One at a time, 11 crystals with the Heusler structure are calculated with PBE in GPAW 26.7.0 until one has a bulk modulus of 110.09 GPa, within 6.00 GPa.

The table lists the mean nearest-neighbour distance of each candidate from earlier calculations.

```
candidate  mean nearest-neighbour distance (Å)
CoRu2Sn                                   2.68
NbAlFe2                                   2.56
CdFeCo2                                   2.58
ZrCu2Hg                                   2.78
LiMg2Pt                                   2.79
Li2CdPb                                   2.97
YZn2Cu                                    2.83
LiPd2Sn                                   2.75
Li2LaSn                                   3.05
FeRu2Sn                                   2.70
Li2ZnAl                                   2.70
```

Among crystals with the Heusler structure, a larger mean nearest-neighbour distance mostly goes with lower values of bulk modulus, according to earlier results. The search uses this.

1. Calculated first, CoRu2Sn gives 195.55 GPa.
2. The value is too high, so LiMg2Pt is tried next for its larger mean nearest-neighbour distance of 2.79 Å. It gives 70.88 GPa.
3. A linear estimate from the last two results points to a mean nearest-neighbour distance of about 2.76 Å. The nearest remaining candidate is LiPd2Sn, at 2.75 Å, which gives 108.27 GPa.

Being close enough to 110.09 GPa, this crystal ends the search.